This example shows how to search for the thickness of a film with (11-20) faces that brings the electron affinity of Mg2ZnCdS4 (P3m1) to 3.424 eV, within 0.010 eV. Each run is a PBE calculation in VASP. We are limited to a fixed set of settings here, namely 4, 6, 8.1 and 10.1 Å, so no other values can be chosen.

The first run, at 10.1 Å, gives 3.708 eV. Our first run sat at one end of the range of settings, and the value it gave was too high. The only way forward is towards the other end, so we try 8.1 Å next and obtain 3.691 eV.

That step was in the right direction but fell short, so we continue to 4 Å, which gives 3.418 eV. That falls within the tolerance, and the search is complete.